In this exercise we ask at which strain along [100] under uniaxial stress the minimum direct gap of Y6ScInN8 (C2/m) reaches 1.12 eV, within 0.01 eV. We answer the question with r2SCAN calculations in VASP. Keep in mind that runs are available only at 0, +1.5, +3 and +4.5 %, so the answer has to be one of these values.

The first calculation, at +1.5 %, yields 1.09 eV. Because the result is too low and a single run says nothing about the direction, we add a run at +4.5 %. The result is 1.03 eV. Fitting a straight line through the last two runs, we expect the target at about 0.0 %, so the next run is at 0 %, the nearest possible setting. It gives 1.11 eV. This result is within the tolerance, which completes the search.